I wanted to know at which pressure the linear thermal expansion coefficient at 300 K of CaO (rock salt) would come to 10.4 ×10⁻⁶/K, within 0.2 ×10⁻⁶/K. This was worked out with PET-OMAD-S calculations in UPET 0.3.1. For this question, the available settings were 0, 4, 8, 12 and 16 GPa, and each run used one of these values.

I started at 0 GPa, which gave 12.0 ×10⁻⁶/K.
The value from the first run was too high, and that run had been made at one end of the range of settings. This left only settings on one side, and of these 4 GPa was run next, giving 10.3 ×10⁻⁶/K.
The result was within the tolerance, and the search ended here after two runs.